**Screening crystals that contain potassium for a target minimum direct gap**

Calculations with HSE06@PBE in GPAW are run on one candidate at a time to find which of 9 crystals that contain potassium has a minimum direct gap of 5.570 eV, within 0.200 eV. The crystal structures had been relaxed beforehand with PBEsol. Listed below is the mean atomic mass of each candidate, known beforehand.

| candidate | structure | mean atomic mass (u) |
|---|---|---|
| KPTeH2O3 | Cm | 30.96 |
| K4AgAuSbAs | Cm | 82.24 |
| KSbF6 | P4_2/mcm | 34.36 |
| KAsO2 | R-3m | 36.50 |
| KY2AgO4 | C2/m | 48.60 |
| CsKZnSe2 | P-4m2 | 79.07 |
| K2PtS2 | Immm | 67.48 |
| K5Br2Cl3 | Immm | 46.16 |
| K2SnBr6 | Fm-3m | 75.15 |

For crystals that contain potassium, earlier data link a higher mean atomic mass to a smaller minimum direct gap in most cases, and this steers the selection.

A first calculation, for CsKZnSe2, gives 1.986 eV. The last result is too low, so a crystal with a lower mean atomic mass comes next: K5Br2Cl3, at 46.16 u. It gives 5.820 eV. A straight line through the last two results puts the target at a mean atomic mass of about 48.31 u. Of those left, KY2AgO4 comes nearest (48.60 u) and gives 4.158 eV. Search closed without a match. On the results so far and the rule guiding the search, the wanted crystal should have a mean atomic mass between 46.16 u and 48.60 u, but none of the untried candidates falls within that range. The nearest result was that of K5Br2Cl3, at 5.820 eV.